Searching crystals of space group Pmm2 for a target shear modulus

The task is to identify which of 8 crystals of space group Pmm2 reaches a shear modulus of 57.6 GPa within 4.0 GPa. Calculations with PET-OMAD-S in UPET treat one candidate at a time. Earlier calculations give the mean nearest-neighbour distance of each candidate, listed in the following table.

```
candidate      mean nearest-neighbour distance (Å)
Al3Ir                                        2.650
CdAg5Ge2                                     2.851
VWN2                                         2.105
Al4GaInAs4P2                                 2.412
GaIn3Sb2AsP                                  2.575
Ag2AuSn                                      2.866
Mg2ZnCdHg2Te6                                2.762
TaNbC2                                       2.251
```

Among crystals of space group Pmm2, a larger mean nearest-neighbour distance mostly goes with a smaller value of shear modulus, according to earlier results. The search makes use of this.

The search starts with CdAg5Ge2, whose shear modulus comes out as 16.1 GPa. Too low a value calls for a smaller mean nearest-neighbour distance, so Al3Ir (2.650 Å) follows. It gives 58.4 GPa. The crystal therefore meets the requirement, and no further candidate is examined.